Sr3BiAs (Pm-3m): volume per atom against pressure

The goal is a volume per atom of 38.4 Å³ for Sr3BiAs (Pm-3m), within 0.2 Å³. The setting varied is the pressure. Calculations use r2SCAN in VASP 6.6.1. Runs are possible only at the following settings: 0, 1.5, 3 and 4.5 GPa.

The search starts at 0 GPa. The result is 40.2 Å³. The value so far is too high. Since pressure lowers the volume per atom, the next setting is taken from the side this points to. That setting is 1.5 GPa. It gives 38.4 Å³. This value lies within the tolerance. The search is complete after two runs.